# A search over strain along [001] under uniaxial stress for the wanted volume per atom of GaPt3 (Cu3Au type)

The goal is a volume per atom of 15.364 Å³ for GaPt3 (Cu3Au type), within 0.010 Å³. We look for the strain along [001] under uniaxial stress that gives it. The runs use PBE in GPAW 26.7.0. There are runs at 0, +1.5, +3 and +4.5 %. Those are the only settings we can use.

Start with 0 %. The value comes out at 15.295 Å³. Right now we are too low. From physics, stretching a crystal usually gives it more volume. So the next run should use +3 %. That run gives 15.441 Å³. Use the last two points for a linear estimate. That gives about +1.4 %. The available setting nearest to it is +1.5 %, with 15.364 Å³. That result falls inside the tolerance. The search ends here, with three runs in total.

The table below lists every run described so far. They appear in the order in which they were done.

```
strain (%)  volume per atom (Å³)
0                         15.295
3                         15.441
1.5                       15.364
```